**Searching among crystals that contain molybdenum for a given mean nearest-neighbour distance**

Which of 10 crystals that contain molybdenum has a mean nearest-neighbour distance of 1.853 Å, to within 0.010 Å? To answer this, the mean nearest-neighbour distance is calculated for one candidate at a time, with SevenNet-0 in SevenNet 0.13.0. For each candidate we already know the mean atomic mass, as listed below.

```
candidate  structure  mean atomic mass (u)
AlFe2Mo      Heusler                  58.7
WMoO6           Pmm2                  47.0
NiMo2          P-3m1                  83.5
TaWMoP3           R3                  92.3
CoMo2       fluorite                  83.6
ZrMoN2         P-3m1                  53.8
WMoSiC          P31m                  80.0
TiMo2SnS8       C2/m                  51.2
Hf2MoN3        P-3m1                  82.5
MoP        NiAs type                  63.5
```

For crystals that contain molybdenum, previous results indicate that the mean nearest-neighbour distance is mostly larger where the mean atomic mass is higher. The search makes use of this when choosing the next crystal.

For the first candidate, TaWMoP3, the mean nearest-neighbour distance comes out at 2.469 Å. The result is above the target. We therefore move to a lower mean atomic mass and take WMoO6 (47.0 u), which gives 1.853 Å. The result fits the target, so this is the crystal in question. In all, two runs were made.